This section follows a search for the biaxial strain in the (100) plane that brings the mean nearest-neighbour distance of SiGeC14 (Imm2) to 1.601 Å, with a tolerance of 0.001 Å, based on PBE runs in VASP. Runs are available at -0.75, 0, +0.75 and +1.5 % and at no other settings, which means the setting in question can only be one of these.

The search begins at +0.75 %, where the result is 1.608 Å.

It is known that stretching a crystal usually moves its atoms apart. With the current value too high, this pointed the search toward 0 %, and the run there gave 1.601 Å.

This satisfies the tolerance, and the search is complete.